Our goal is an electron affinity of 2.767 eV, within 0.080 eV, among 9 single layers. We compute the electron affinity of one candidate after another with PBEsol in ABINIT. Before these calculations, we relax the crystal structures with PBE. The table lists the band gap of every candidate, taken from earlier calculations.

| candidate | band gap (eV) |
|---|---|
| AlN | 2.93 |
| PtS2 | 1.71 |
| Bi2Te3 | 1.01 |
| InSe | 1.34 |
| InI | 2.07 |
| WMoSe4 | 1.47 |
| InBr | 2.33 |
| InS | 1.59 |
| CuI | 2.04 |

For single layers, earlier results link a larger band gap to a smaller electron affinity in most cases. We let this steer the search.

Our first choice, AlN, yields 2.489 eV.

The value is too low. Next comes InBr, whose band gap of 2.33 eV is smaller, and it gives 2.774 eV.

With this crystal the search is complete after two runs, since it is the one we are looking for.